# Tuning the density of GaGeBiTe4 (R3m) by biaxial strain in the (0001) plane

The aim is the biaxial strain in the (0001) plane that brings the density of GaGeBiTe4 (R3m) to 7.02 g/cm³ within 0.01 g/cm³. The calculations use rev-vdW-DF2 in VASP 6.6.1. Calculations are available only at -2, -1, 0, +1 and +2 %.

A first run at +2 % returns 6.80 g/cm³.
It is known that stretching a crystal usually lowers its density. As the result was too low, the search moved to 0 % and obtained 6.90 g/cm³.
A straight line through the two most recent points meets the target near −2.4 %. The run at −2 %, the nearest possible setting, yields 7.02 g/cm³.
This result lies within the tolerance, which ends the search after three runs.